### Finding the pressure at which K3Bi (Fm-3m) reaches a target volume per atom

To answer at which pressure the volume per atom of K3Bi (Fm-3m) reaches 36.788 Å³ within 0.200 Å³, runs with r2SCAN in GPAW 26.7.0 are carried out. Within this work, runs are possible at 0, 0.5, 1 and 1.5 GPa and at no other settings.

First, 0 GPa is tried, giving 39.261 Å³.

It is known that pressure lowers the volume per atom. With the present value too high, the next run therefore uses 1 GPa, which yields 36.883 Å³. Since this result is close enough to the target of 36.788 Å³, the search ends.